For Ru (hcp), the uniaxial strain along z is varied until the volume per atom lies within 0.02 Å³ of 13.43 Å³. The volume per atom at each setting is calculated with r2SCAN in the unnamed code. Runs are available only at -3, -2.5, -2, -1.5, -1, -0.5 and 0 %.

A first calculation at 0 % yields 13.50 Å³.

The last result is too high. Given that stretching a crystal usually gives it more volume, the search continues with −1.5 %. The result there is 13.30 Å³.

From the last two runs, a straight line places the target at roughly −0.53 %, so the nearest available setting, −0.5 %, is run next and gives 13.43 Å³.

The search is complete after three runs, since this value is within the tolerance.

For reference, the runs are listed below in the order performed.

```
strain (%)  volume per atom (Å³)
0                          13.50
−1.5                       13.30
−0.5                       13.43
```